Runs with r2SCAN in VASP 6.6.1 determine at which share of P replaced by As the lattice parameter c of Al2In2SbP3 (Amm2) comes to 11.842 Å, within 0.010 Å. Calculations are available only at 0, 33.3, 66.7 and 100 %.

Starting at 66.7 %, the result is 11.939 Å.
Since the value is too high and one point gives no direction, 33.3 % is tried next, giving 11.839 Å.
The result meets the target of 11.842 Å within tolerance, so the search stops here, after two runs.